Calculations with PBEsol in VASP 6.6.1 are used to search 13 crystals that contain nitrogen for one whose effective hole mass comes to 1.2 mₑ, allowing a deviation of 0.1 mₑ, with one candidate calculated at a time. Previous calculations supply the band gap of all candidates considered here, which are listed in the following table.

| candidate | structure | band gap (eV) |
|---|---|---|
| TiSnP2N6 | Imm2 | 0.79 |
| Ga2B2PN3 | P3m1 | 0.79 |
| Sc2GaIn2N5 | Imm2 | 1.06 |
| ZrGePb2N4 | Cm | 1.72 |
| Sc6AlInN8 | P-42m | 2.16 |
| YScAl2N4 | P-42m | 1.71 |
| CaAsCN | R3m | 1.11 |
| ScGa3In2N6 | P3m1 | 0.67 |
| ScAl2In3N6 | P31m | 1.30 |
| AlB2N3 | I-4m2 | 3.03 |
| ScGa5N6 | P3m1 | 2.03 |
| ZnSiN2 | Pna2_1 | 3.40 |
| ScAlIn2N4 | I-4 | 1.67 |

For crystals that contain nitrogen, earlier results indicate that a larger band gap mostly comes with a larger effective hole mass. This relation is used to direct the search.

The search opens with Ga2B2PN3, for which the effective hole mass comes to 0.4 mₑ.

Since this is too low, a crystal with a larger band gap is taken next: ScAl2In3N6, with a band gap of 1.30 eV, which gives 0.6 mₑ.

From a straight line through the last two results, the target should correspond to a band gap of roughly 2.83 eV, and the nearest remaining candidate, AlB2N3 with 3.03 eV, gives 0.8 mₑ.

This falls short of the target, and the search therefore turns to a crystal with a larger band gap, namely ZnSiN2 (3.40 eV). Its result is 1.2 mₑ.

This crystal thus meets the target of 1.2 mₑ, which concludes the search.